For NaBr (rock salt), the pressure is sought at which the volume per atom comes to 24.0 Å³ (within 0.1 Å³). The runs use PBEsol+D3(BJ) in Quantum ESPRESSO. The accessible settings are limited to 0, 0.5, 1, 1.5 and 2 GPa.

Starting at 0 GPa, the result is 24.5 Å³. So far the value is too high, and pressure lowers the volume per atom. Hence the next run uses 1 GPa. Result: 23.7 Å³.

A linear estimate from the last two runs gives about 0.62 GPa. The next run uses the nearest setting, 0.5 GPa, and gives 24.1 Å³. The target 24.0 Å³ is met within the tolerance, and the search ends.

In order, the runs were as follows.

```
pressure (GPa)  volume per atom (Å³)
0                               24.5
1                               23.7
0.5                             24.1
```